## The in-plane stress of ScGaAu (P6_3mc) and the biaxial strain in the (0001) plane that delivers it

The question is simple: for which biaxial strain in the (0001) plane does the in-plane stress of ScGaAu (P6_3mc) come to -1.83 GPa, within a margin of 0.30 GPa? Calculations with PBE in GPAW 26.7.0 supply the answer. The calculations can only be run at a fixed set of settings, however: -1.6, -0.8, +0.8 and +1.6 %.

Starting at +1.6 %, we obtain 3.09 GPa. Because more stretching needs more tensile stress, a value that is too high points towards -0.8 %. Running that setting yields -1.81 GPa. This falls within the tolerance of the target, and the search ends after two runs.